## Screening of crystals that contain oxygen for a given density

Among 14 crystals that contain oxygen, we searched for one with a density of 4.823 g/cm³ to within 0.090 g/cm³. Each candidate was calculated in turn with PET-OMAD-S+D3(BJ) as implemented in UPET 0.3.1. The table below gives the known mean atomic mass for each candidate.

```
candidate           mean atomic mass (u)
SrTiO3 (I4/mcm)                       37
ZnSO4 (Pnma)                          27
YAlO3 (P3m1)                          33
Li8HfO6 (R-3)                         22
V2O5 (P2_1/m)                         26
HfSi2O6 (C222)                        37
SrMg3O4 (Pm-3m)                       28
TaAlPb2O6 (P4/mmm)                    72
TaVO5 (P2_1/m)                        45
Si3GeO8 (Cmmm)                        24
Na2O (Pn-3m)                          21
MgZn3O4 (P3m1)                        36
AlInO3 (R3m)                          38
GeO2 (Pccn)                           35
```

In earlier results for crystals that contain oxygen, crystals whose mean atomic mass is higher mostly have a higher density. We rely on this trend when selecting candidates.

For the first candidate, SrMg3O4, the density came out as 4.037 g/cm³. The last result fell short of the target. We therefore moved to a higher mean atomic mass and calculated YAlO3 (33 u), obtaining 4.759 g/cm³. It is therefore the crystal that was looked for. The search required two runs.